At which thickness of a film with (010) faces does the minimum direct gap of KCSN (Pbcm) reach 4.321 eV, within 0.010 eV? Calculations with PBEsol in Quantum ESPRESSO answer this. Calculations are available only at 6.6, 9.9, 13.1 and 16.4 Å.

Starting at 13.1 Å gives 4.135 eV. Since the result is too low and the direction is not yet known, a second run at 16.4 Å follows, giving 4.129 eV. Since the last step led away from the target, the search turns to 9.9 Å, giving 4.210 eV. Moving further in the same direction, a run at 6.6 Å gives 4.322 eV. This meets the target within the tolerance, and no further runs are needed.